### Searching crystals of space group R3m for a target effective hole mass

The aim is to find, among 11 crystals of space group R3m, a crystal with an effective hole mass of 0.18 mₑ, accepted within 0.03 mₑ. Each candidate is calculated separately with PBEsol, using VASP.

The following table gives the minimum direct gap of the candidates, as obtained in earlier calculations.

| candidate | minimum direct gap (eV) |
|---|---|
| Na2TeBr3Cl3 | 2.365 |
| Zn3CdSe3S | 1.092 |
| Zn4CdSe5 | 0.794 |
| Cs2SnI3Cl3 | 0.782 |
| LiGaTeS | 1.470 |
| CuSbS2 | 1.172 |
| ScInO3 | 2.223 |
| Al5Sb3As2 | 0.369 |
| ScAlO3 | 4.435 |
| ScGaO3 | 2.060 |
| Al4CdAs4S | 1.444 |

For crystals of space group R3m, earlier results indicate that the effective hole mass is mostly larger where the minimum direct gap is larger. The search uses this to decide which candidate to try.

1. The first candidate is ScAlO3, with a calculated effective hole mass of 0.87 mₑ.
2. The result is above the target. The search therefore moves to a crystal with a smaller minimum direct gap, Na2TeBr3Cl3 (2.365 eV), which gives 1.50 mₑ.
3. Contrary to the rule of thumb, Na2TeBr3Cl3 lies further from the target than the previous candidate. This shows that the minimum direct gap is not the only factor, and the search goes on. To bring the value down, the next candidate should have a smaller minimum direct gap. The choice is Al5Sb3As2, at 0.369 eV, which gives 0.19 mₑ.

This value matches 0.18 mₑ within the tolerance, so this crystal is the one that was looked for.